This section searches 12 crystals of space group R-3 for an elastic constant C12 of 58.61 GPa ± 4.00 GPa. Calculations use PBE in the unnamed plane-wave code, one candidate at a time.

For each candidate, the formation energy from earlier calculations is listed below.

```
candidate	formation energy (eV/atom)
Li2NbBiO6	-1.86
Sc3InO6	-3.00
GaInS3	-0.51
GaInO3	-1.64
HfNiO3	-2.21
Al3InO6	-2.54
HfCoO3	-2.20
HfFeO3	-2.32
GaIn3O6	-1.57
PdPtF6	-1.22
MgSnO3	-2.06
LiNbO3	-2.56
```

Earlier results for crystals of space group R-3 show that those with a higher formation energy mostly have a lower elastic constant C12. This guides the choice of candidates. First calculated: Al3InO6, with an elastic constant C12 of 152.49 GPa. Above target. A candidate with a higher formation energy is taken: PdPtF6, formation energy = −1.22 eV/atom, giving 13.74 GPa. A straight line through the last two results puts the target at a formation energy of about −1.65 eV/atom. Of the candidates left, GaInO3 comes nearest, at −1.64 eV/atom, and it gives 144.03 GPa. Fitting a straight line to the last two points gives a formation energy of about −1.36 eV/atom. GaIn3O6, at −1.57 eV/atom, is the nearest match left. It yields 113.22 GPa. The search ended without a match. Based on the results so far and the rule that guided the search, the wanted crystal should have a formation energy between −1.57 eV/atom and −1.22 eV/atom. None of the untried candidates lies in that range. The closest result was that of PdPtF6, at 13.74 GPa.